I search 16 tantalum-doped crystals that contain carbon for a change in volume per atom of −0.758 %, within 0.080 %. Each candidate gets its own PBE calculation in VASP 6.6.1.

From earlier calculations, the candidates have the following values of distance to the site's neighbours.

| candidate | crystal structure | defect | mean distance to neighbours (Å) |
|---|---|---|---|
| Zr3HfCN3 | R3m | Ta-doped, cell of 32 atoms | 2.279 |
| TiNb3Mo2C3 | P3m1 | Ta-doped, cell of 36 atoms | 2.164 |
| Nb5C2N3 | Cm | Ta-doped, cell of 30 atoms | 2.240 |
| V2CN | P4/mmm | Ta-doped, cell of 32 atoms | 2.129 |
| Hf4CN3 | Pm-3m | Ta-doped, cell of 32 atoms | 2.271 |
| HfNb3Al2C2 | P3m1 | Ta-doped, cell of 32 atoms | 2.179 |
| Nb2C | CdI2 type | Ta-doped, cell of 27 atoms | 2.195 |
| ZrSiC2 | P3m1 | Ta-doped, cell of 32 atoms | 2.062 |
| ZrHf2BC2 | P3m1 | Ta-doped, cell of 24 atoms | 2.317 |
| ZrHf2C3 | P-3m1 | Ta-doped, cell of 24 atoms | 2.283 |
| NbW2CN2 | P3m1 | Ta-doped, cell of 24 atoms | 2.265 |
| TiSiC2 | P3m1 | Ta-doped, cell of 36 atoms | 2.053 |
| Hf2Al4C5 | R-3m | Ta-doped, cell of 33 atoms | 2.307 |
| Hf2Nb4C5 | C2 | Ta-doped, cell of 33 atoms | 2.220 |
| Zr4MoC5 | R-3m | Ta-doped, cell of 30 atoms | 2.262 |
| ZrHf3C4 | R-3m | Ta-doped, cell of 32 atoms | 2.279 |

The choice follows a trend from earlier results for tantalum-doped crystals that contain carbon: a larger distance to the site's neighbours mostly comes with a smaller change in volume per atom.

1. The first candidate is Ta-doped Nb5C2N3, with a change in volume per atom of 0.018 %.
2. That is too high, so I take a crystal with a larger distance to the site's neighbours next: Ta-doped Hf2Al4C5, whose distance to the site's neighbours is 2.307 Å. It gives −0.911 %.
3. From the last two results, a straight line gives about 2.296 Å for the distance to the site's neighbours. I take Ta-doped ZrHf2C3 (2.283 Å), the nearest candidate left, and get −1.432 %.
4. The result for Ta-doped ZrHf2C3 moves away from the target, against the rule of thumb, so the distance to the site's neighbours is not all that counts. Since the result lies below the target, I pick Ta-doped Zr4MoC5, whose distance to the site's neighbours is smaller at 2.262 Å. It gives −0.806 %.

This meets the target −0.758 % within the tolerance, and the search ends with this crystal.